The biaxial strain in the (001) plane at which MgCd2SnO4 (Pmm2) reaches a target volume per atom

Which biaxial strain in the (001) plane yields a volume per atom of 15.538 Å³ (within 0.010 Å³) for MgCd2SnO4 (Pmm2)? We answer with PET-MAD-S 1.6 calculations in UPET 0.3.1. Runs are possible at -1.6, -0.8, 0, +0.8 and +1.6 %, and at no other setting.

We start at 0 % and obtain 15.573 Å³.

The current result is too high. We use the fact that stretching a crystal usually gives it more volume and choose -1.6 % as the next setting. This run gives 15.455 Å³.

The last two runs, joined by a straight line, reach the target near -0.47 %. The run at -0.8 %, the nearest setting, returns 15.514 Å³.

No available setting meets the tolerance. The neighbours -0.8 % and 0 % bracket the target 15.538 Å³, and -0.8 % comes closest with 15.514 Å³. Linear interpolation between them puts the target at about -0.47 %.